Goal: find the strain along [11-20] under uniaxial stress at which AlGaIn2O6 (R3) has a band gap of 3.595 eV, give or take 0.010 eV. Method: HSE06@PBE in GPAW. The geometries used here were relaxed with PBEsol first. The settings we could run are -3, -1.5, 0, +1.5 and +3 %. Nothing in between was computed.

The first calculation, at 0 %, gives 3.764 eV. The value is above the target, but one run says nothing about the slope. A second run at +3 % gives 3.600 eV. Good enough. The search ends here, after two runs in total.